The question is which of 12 crystals that contain hafnium reaches a maximum zone-centre phonon frequency without LO shift of 336 cm⁻¹ within 30 cm⁻¹. Calculations with PET-MAD-S 1.6 in UPET address one candidate at a time.

Known mean atomic mass for all candidates:

| candidate | structure | mean atomic mass (u) |
|---|---|---|
| ScHfN2 | P4/nmm | 62.9 |
| HfSiC2 | R3m | 57.6 |
| Hf3Si3N8 | Pm | 52.3 |
| HfTi3C4 | Pmmm | 46.3 |
| HfWO5 | Pm | 63.2 |
| SrHfAs6 | Cm | 89.5 |
| HfCr2 | cubic Laves | 94.2 |
| ZrHfSiN | R3m | 78.0 |
| Hf3Ge3N8 | C2 | 61.8 |
| HfTaZnPt | P4mm | 155.0 |
| HfVN2 | P-6m2 | 64.4 |
| Hf3Ru2 | P6_3/m | 147.5 |

Among crystals that contain hafnium, a higher mean atomic mass mostly goes with a lower maximum zone-centre phonon frequency without LO shift, according to earlier results. The search uses this. Hf3Si3N8 is calculated first: 1022 cm⁻¹. Too high. Next is Hf3Ru2, with the higher mean atomic mass of 147.5 u, giving 353 cm⁻¹. This crystal is the one sought. Search complete.